Using PET-MAD-S 1.6 in UPET 0.3.1, we search for the share of In replaced by Ga at which ScInN2 (P2/m) has a lattice parameter c of 7.70 Å, to within 0.02 Å. Calculations are available only at 0, 33.3, 66.7 and 100 %.

A first run at 0 % returns 7.94 Å. At the extreme setting the first result was too high, which leaves settings on one side only. The next run, at 33.3 %, gave 7.83 Å.

Drawing a straight line through the last two results gives about 73 % for the target. At 66.7 %, the nearest setting available, the result is 7.71 Å. The result meets the target of 7.70 Å within the tolerance, ending the search after three runs.